Matching a target formation energy within crystals of four elements

This report follows a search among 11 crystals of four elements. The target is a formation energy of -0.56 eV/atom within 0.08 eV/atom, and we calculate each candidate with PBEsol in VASP 6.6.1. The candidates and their mean nearest-neighbour distances, known from earlier calculations, appear in the table.

| candidate | structure | mean nearest-neighbour distance (Å) |
|---|---|---|
| GeBiSbTe4 | R3m | 2.991 |
| Ti2PdWSi4 | Pm | 2.430 |
| HfRuPb2O6 | C2/m | 2.109 |
| ZnCd3Cu4Ag4 | Pmm2 | 2.630 |
| InNiAg2Au | R3m | 2.713 |
| PtRu3Si3Ge | Pm | 2.431 |
| Ti2VMoN2 | Imm2 | 1.988 |
| Co6Pt2SiGe3 | P3m1 | 2.362 |
| NaLiCo2O4 | Pmm2 | 1.933 |
| Zr3Ti3C2N4 | Pmm2 | 2.172 |
| NbV2RuO8 | Cmmm | 1.912 |

Among crystals of four elements, a larger mean nearest-neighbour distance mostly goes with a higher formation energy, according to earlier results. The search uses this to pick candidates.

The first candidate is HfRuPb2O6, and its formation energy comes out at -1.86 eV/atom. Too low. We therefore turn to ZnCd3Cu4Ag4, whose mean nearest-neighbour distance is larger at 2.630 Å, and obtain 0.09 eV/atom. The linear estimate through the last two points is a mean nearest-neighbour distance of 2.456 Å. The nearest candidate still open is PtRu3Si3Ge, with 2.431 Å. The result is -0.59 eV/atom. This crystal meets the criterion, and the search closes.